Choice of strain along [100] under uniaxial stress to reach a specified volume per atom for Li5TaO5 (C2/m)

The aim is to find the strain along [100] under uniaxial stress at which the volume per atom of Li5TaO5 (C2/m) reaches 9.94 Å³, to within 0.01 Å³. This is answered with rVV10 calculations in VASP. It should be borne in mind that the workflow permits runs at -0.75, 0, +0.75 and +1.5 % alone.

At 0 %, the starting point, the result is 9.99 Å³. The value so far is too high. Since stretching a crystal usually gives it more volume, the next setting lies on the side this indicates, and −0.75 % gives 9.94 Å³. The target is reached to within tolerance, and the search ends.